## Screening of crystals that contain arsenic by maximum zone-centre phonon frequency without LO shift

Task: among 10 crystals that contain arsenic, find one with a maximum zone-centre phonon frequency without LO shift of 434.79 cm⁻¹ ± 9.00 cm⁻¹. Candidates are calculated one by one with PBEsol+D3(BJ) in SIESTA 5.4.2. For every candidate the mean atomic mass is known beforehand. It is given below.

| candidate | mean atomic mass (u) |
|---|---|
| Al2AsP (R3m) | 40 |
| Al3As2P (Imm2) | 44 |
| Cd2AsBr (P3m1) | 95 |
| In3Sb2As (I-4m2) | 110 |
| CaMgZn4As4 (P2/m) | 63 |
| KMgAs (P4/nmm) | 46 |
| ZnCdAsI (P3m1) | 95 |
| GaAs (wurtzite) | 72 |
| GaAs (zinc blende) | 72 |
| InAs (wurtzite) | 95 |

Previous results show that, for crystals that contain arsenic, the mean atomic masses and maximum zone-centre phonon frequencies without LO shift mostly move in opposite directions: a higher mean atomic mass goes with a lower maximum zone-centre phonon frequency without LO shift. The choice was made accordingly.

For KMgAs, taken first, the maximum zone-centre phonon frequency without LO shift is found to be 317.37 cm⁻¹.

The value falls short of the target. A lower mean atomic mass is chosen, that of Al2AsP (40 u), giving 436.25 cm⁻¹.

With this result the search ends, since this crystal is the one being looked for.